Exercise: search 11 crystals that contain tellurium for an elastic constant C33 of 30 GPa. The tolerance is 2 GPa. We calculate one candidate at a time with rVV10 in the unnamed code. Before starting, we collect the volume per atom of each candidate. These results come from earlier calculations and appear in the table below.

| candidate | volume per atom (Å³) |
|---|---|
| W4Te7Se (P3m1) | 25.92 |
| Ga2Te2Se (R-3m) | 26.35 |
| Al2TeSe (R3m) | 28.77 |
| PbAs2Te2Se2 (R-3m) | 28.54 |
| PtTeO (P3m1) | 17.37 |
| Ta5Te2 (I4/mmm) | 21.94 |
| ZnPbTe2 (P6_3mc) | 34.29 |
| SiBiTe3 (R-3) | 34.32 |
| In2GeBi2Te7 (P-3m1) | 33.36 |
| GaGeTe3 (P-31m) | 31.02 |
| TiMo3Te8 (P-6m2) | 27.01 |

For crystals that contain tellurium, earlier results link the volume per atom to the elastic constant C33. A larger volume per atom mostly comes with a lower elastic constant C33. The search follows this trend.

First we take W4Te7Se. Its elastic constant C33 is 52 GPa. The last result lies above the target. We pick GaGeTe3, since its volume per atom of 31.02 Å³ is larger. Its result is 31 GPa. This lies within the tolerance. The search therefore stops at this crystal.